We determine the biaxial strain in the (100) plane at which the density of WMoN2 (Pmc2_1) reaches 12.089 g/cm³ within 0.050 g/cm³, using r2SCAN calculations in the unnamed code. Calculations are available only at the following settings: -3, -1.5, 0, +1.5 and +3 %.

The first run, at +1.5 %, gives 12.362 g/cm³. It is known that stretching a crystal usually lowers its density. As the value so far is too high, the search moves to +3 %, which gives 12.101 g/cm³. As this is within tolerance of the target value, no further runs are needed.